# Shortest interatomic distance of WGe (rock salt) as a function of pressure

For WGe (rock salt), we searched for the pressure at which the shortest interatomic distance equals 2.482 Å to within 0.004 Å, using PBE as implemented in the unnamed code. The setting can take only the values -2, -1, 0, 0.9, 2.1, 4.5, 9, 15, 22.5 and 30 GPa, and no other values were available for the calculations.

The first run, at 0.9 GPa, gives 2.574 Å.

At this point the value is too high. It is known that pressure usually brings the atoms closer together. Following this, we chose 15 GPa, which gives 2.515 Å.

Fitting a straight line to the last two points gives an estimate of about 22.89 GPa. The next run is at the nearest available setting, 22.5 GPa, and gives 2.491 Å.

This moved toward the target but fell short of it. Going further, to 30 GPa, gives 2.469 Å.

The target of 2.482 Å lies between the results for the neighbouring settings 22.5 GPa and 30 GPa, but neither result is within the tolerance. The closest is 22.5 GPa, with 2.491 Å. A straight line between the two results reaches the target at about 25.57 GPa.